Screening crystals of space group Imm2 that contain tin for a prescribed minimum direct gap

Calculations with PBEsol in VASP are used to search 10 crystals of space group Imm2 that contain tin for one with a minimum direct gap of 0.250 eV, within 0.060 eV. Only one candidate is calculated at a time.

Earlier calculations provide the mean nearest-neighbour distance for every candidate, as given in the following table.

```
candidate	mean nearest-neighbour distance (Å)
BaCaSn2O6	2.15
Nb2Sn2Pb4O13	2.07
SiGeSnCO8	1.58
Ge3Sn3N8	2.00
Si2SnPbO8	1.82
BaTi2SnO6	1.99
Zr3Sn3N8	2.11
Si2SnCO8	1.58
Si4SnC5	1.91
Si4GeSn	2.42
```

For crystals of space group Imm2 that contain tin, earlier results indicate that the minimum direct gap is mostly smaller where the mean nearest-neighbour distance is larger. This trend is used in choosing the next candidate.

Nb2Sn2Pb4O13 is calculated first. The result is 1.851 eV. Since the result exceeds the target, the next candidate should have a larger mean nearest-neighbour distance. Si4GeSn is chosen (2.42 Å), and 0.217 eV is obtained. This crystal is therefore the one sought, and the search is ended.